Searching crystals that contain cadmium for a wanted formation energy

The aim is to find, among 10 crystals that contain cadmium, one with a formation energy of -2.417 eV/atom, within 0.090 eV/atom. We calculate the formation energy for one candidate at a time with PBEsol in VASP. The table below lists the mean nearest-neighbour distance of each candidate, as found in earlier calculations.

```
candidate  structure  mean nearest-neighbour distance (Å)
Mg3CdSeS3       Pmm2                                 2.47
Cd7Se3S4         R3m                                 2.55
Mg5CdO6           R3                                 1.99
ScAlCdO4         R3m                                 2.03
ZnInCdPd        P4mm                                 2.81
Cd2PbS3         Cmmm                                 2.62
CdSnSeO2      P4/mmm                                 2.31
Mg4CdCoO6      P-3m1                                 2.12
Mg3CdTe4       P-4m2                                 2.79
CdCoO2          P3m1                                 2.01
```

Earlier results for crystals that contain cadmium show that those with a larger mean nearest-neighbour distance mostly have a higher formation energy. This helps decide which candidate to try next. We start with Mg3CdSeS3, which gives -1.176 eV/atom. That is too high, so next comes a crystal with a smaller mean nearest-neighbour distance: CdCoO2, at 2.01 Å. It gives -0.762 eV/atom. That went the wrong way: CdCoO2 is further from the target, which shows that the mean nearest-neighbour distance doesn't decide everything. We carry on. Since that is too high, we pick Mg5CdO6, whose mean nearest-neighbour distance is smaller at 1.99 Å. Its result is -2.420 eV/atom. So this is the crystal we were looking for.